**Finding the biaxial strain in the (0001) plane that gives NaInO2 (R-3m) a chosen mean nearest-neighbour distance**

The question is which biaxial strain in the (0001) plane brings the mean nearest-neighbour distance of NaInO2 (R-3m) to 2.3010 Å, within 0.0020 Å. Calculations with PBEsol in ABINIT answer it. The set of possible settings is limited to 0, +1.2, +2.4 and +3.6 %.

The first run, at +1.2 %, gives 2.2780 Å.
The value so far is too low. It is known that stretching a crystal usually moves its atoms apart. This points to +2.4 %. The run there gave 2.2901 Å.
A straight line through the last two runs reaches the target near +3.5 %. The nearest available setting is +3.6 %. It gives 2.3024 Å.
This is close enough to 2.3010 Å. The search is complete.